**Finding the pressure that gives Ga3AlAs4 (P-43m) a set minimum direct gap**

The pressure is sought at which the minimum direct gap of Ga3AlAs4 (P-43m) comes to 1.219 eV (tolerance 0.020 eV). Method: rSCAN in VASP. The available settings are 0, 2, 4 and 6 GPa, and no others.

First, at 2 GPa, the result is 1.426 eV. Too high, so a probe at 0 GPa follows and gives 1.220 eV. The target of 1.219 eV is met within the tolerance, and the search stops here.